### Selection by maximum atomic spin moment among crystals that contain vanadium

This section searches 13 crystals that contain vanadium for one whose maximum atomic spin moment is 1.014 μB, within 0.030 μB. Each candidate is calculated separately with PBE+D3(BJ) in VASP. The mean nearest-neighbour distance of each candidate, known from earlier calculations, is listed in the following table.

```
candidate,mean nearest-neighbour distance (Å)
Nb2VWS8 (P3m1),2.422
NbVW2S8 (Pmm2),2.393
V4Te3Se2S3 (P3m1),2.494
Ti2VMoS8 (P3m1),2.395
VSnSe3S (Pm),2.488
VInTe4 (P-6m2),2.850
V2TeS3 (P3m1),2.400
VF4 (Cmmm),1.834
VSnSe4 (P3m1),2.611
VGaTe4 (P2/m),2.716
VAlS4 (P-6m2),2.372
VAlAs2I2 (Amm2),2.675
VAsTe2Se2 (P2/m),2.570
```

The choice was guided by a trend found in earlier results for crystals that contain vanadium: where the mean nearest-neighbour distance is larger, the maximum atomic spin moment is mostly larger as well.

The search begins with V2TeS3, which gives 0.763 μB. This result is too low, so a crystal with a larger mean nearest-neighbour distance is taken next: VAsTe2Se2, with 2.570 Å. It gives 1.040 μB. As the result lies within the tolerance, the search ended with this crystal.